**Control of the band gap of TlClO4 (F-43m) by biaxial strain in the (001) plane**

We determine, with PBE in VASP 6.6.1, the biaxial strain in the (001) plane at which TlClO4 (F-43m) attains a band gap of 4.51 eV to within 0.01 eV. Calculations are available only at -1.5, 0, +1.5 and +3 %.

Starting at 0 % gives 4.56 eV. Too high, but the trend is not yet known. A second run at +3 % yields 4.48 eV. A linear estimate from the last two runs points to about +1.9 %. We run the nearest setting, +1.5 %, and obtain 4.52 eV. This is within tolerance of the target, and no further runs are needed.